**A search over the thickness of a film with (111) faces for a given work function of Ag (fcc)**

We wanted to find the thickness of a film with (111) faces at which the work function of Ag (fcc) came to 4.622 eV, within 0.005 eV, and answered this with PBEsol calculations in GPAW 26.7.0. Before these calculations, the crystal structures had been relaxed with PBE. Runs could be carried out only at 4.8, 7.2, 9.6 and 12 Å, so the search was restricted to these settings.

Starting at 9.6 Å, we found 4.636 eV. Too high, but one run alone did not reveal which way to move. A run at 7.2 Å followed and gave 4.645 eV. The last step went the wrong way, so the next run was made on the other side, at 12 Å. It gave 4.619 eV. The result was close enough to 4.622 eV, within the tolerance, and the search stopped here.